The aim was to find the strain along [110] under uniaxial stress that brings the volume per atom of Na4MgTe2Cl2 (I4/mmm) to 25.79 Å³, within a tolerance of 0.01 Å³, on the basis of SevenNet-l3i5 calculations carried out in SevenNet. Runs can be carried out only at -2.25, -1.5, -0.75 and 0 %, with no intermediate settings.

The search starts at −1.5 % with a result of 25.85 Å³. With the current value too high, the choice of the next setting follows from the fact that stretching a crystal usually gives it more volume. Accordingly, −2.25 % is calculated next and yields 25.79 Å³. This value is within the tolerance, so the search ends after two runs.